Out of 10 crystals that contain carbon, the aim was to find one with an elastic constant C44 of 31 GPa, allowing 6 GPa. Candidates were calculated one after another with PBE in the unnamed plane-wave code.

Each candidate's formation energy had been calculated earlier. The values were as follows.

```
candidate   structure  formation energy (eV/atom)
Fe4C            Pm-3m                        0.09
HfSiC2           P3m1                       -0.13
In2CS             R3m                        0.24
Ti3Al2W3C4      P-3m1                       -0.52
GePb4C3         P-43m                        1.27
Hf3NbC4         Pm-3m                       -0.90
ScTl3C3      P6_3/mmc                        1.04
TaMoC2         P4/mmm                       -0.27
Nb5C2N3          R-3m                       -0.85
Y2CN             R-3m                       -0.83
```

Among crystals that contain carbon, earlier results showed that the elastic constant C44 was mostly lower where the formation energy was higher. The search followed this trend.

A first run was made for Ti3Al2W3C4, giving 157 GPa.

Being too high, the result led to the choice of ScTl3C3, a crystal with a higher formation energy of 1.04 eV/atom, which yielded 31 GPa.

With the value inside the tolerance around the target of 31 GPa, this crystal was the answer, found after two runs.